The task is to find the biaxial strain in the (001) plane that brings the mean nearest-neighbour distance of Al4CoNiRu2 (Cmmm) to 2.5112 Å, within 0.0010 Å, with MACE-MPA-0 calculations in MACE. No settings other than -3, -2, -1 and 0 % were accessible to the calculations.

At 0 %, the first run yields 2.5383 Å. It is known that stretching a crystal usually moves its atoms apart. As the current value is too high, the next run uses -1 % and gives 2.5278 Å. A linear estimate from the last two runs puts the target near -2.6 %. The closest setting available is -3 %, which gives 2.5111 Å. The search ends at -3 %, whose value of 2.5111 Å meets the target, after three runs.